Let me now determine at which biaxial strain in the (001) plane the in-plane stress of CrFeNi2 (Pmmm) equals 2.73 GPa to within 0.60 GPa. I calculate it with PBE, running VASP. Keep in mind that the only settings I am able to compute are -1.6, -0.8, +0.8 and +1.6 %.

To start, I take -1.6 % and get -6.73 GPa. Since the value is too low and more stretching needs more tensile stress, I shift to -0.8 %. The result there is -3.29 GPa.

If the value changed linearly, the target would be reached at about +0.60 %. The closest available setting is +0.8 %. It gives 3.11 GPa. The result lies within the tolerance of the target, so I am done after three runs.